### PbTiO3 (P4mm): adjusting pressure to obtain a required minimum optical phonon frequency

This brief records a search for the pressure that brings the minimum optical phonon frequency of PbTiO3 (P4mm) to 33 cm⁻¹, to within 3 cm⁻¹, using PBEsol as implemented in VASP 6.6.1. The runs were restricted to 0, 4, 8 and 12 GPa, and no other settings can be evaluated.

At 0 GPa, the initial calculation yields 89 cm⁻¹. An extreme setting was used for the first run, and the resulting value exceeded the target. The remaining settings all lie on one side of it. Of these, 4 GPa came next and gave 66 cm⁻¹. The straight line through the previous two results meets the target at about 9.7 GPa. Taking the nearest available setting, 8 GPa, the value obtained is 48 cm⁻¹. On a linear estimate from the last two runs, about 11.3 GPa is required. The run at 12 GPa, closest to this, gives 34 cm⁻¹. The target is thereby reached within the tolerance, which ends the search after a total of four runs.

All runs are summarised in the following table in chronological order.

| pressure (GPa) | min. optical phonon at Γ (cm⁻¹) |
|---|---|
| 0 | 89 |
| 4 | 66 |
| 8 | 48 |
| 12 | 34 |